# Adjusting the pressure to obtain a chosen density for CO2 (rutile)

This study searches for the pressure that brings the density of CO2 (rutile) to 1.78 g/cm³, to within 0.02 g/cm³, using HSE06+D3 calculations in VASP. Only the settings 0, 1, 2 and 4 GPa were available for the runs.

A first calculation at 0 GPa returns 1.61 g/cm³. At this point the result is too low. It is known that pressure raises the density. This points the search toward 2 GPa, where the value is 1.90 g/cm³. From the last two runs, a linear estimate puts the target at about 1.2 GPa. The closest setting available is 1 GPa, and there the result is 1.78 g/cm³. This meets the target of 1.78 g/cm³ within the tolerance, so the search stops after three runs.